Goal: a density of 4.02 g/cm³ (tolerance 0.01 g/cm³) for ZnS (zinc blende), by adjusting the biaxial strain in the (001) plane. Method: PBE in CP2K. In this setup, runs are possible only at -1.5, 0, +1.5 and +3 %.

I began with a run at 0 %, which gave 4.00 g/cm³.
At this point the result is too low. I know that stretching a crystal usually lowers its density, so the next setting to try is -1.5 %. It gave 4.05 g/cm³.
I found no setting that gives 4.02 g/cm³ within the tolerance. The settings -1.5 % and 0 % are adjacent, and their results lie on either side of the target without reaching it. Of the two, 0 % comes closest with 4.00 g/cm³. Interpolating linearly, the target would be reached at about -0.6 %.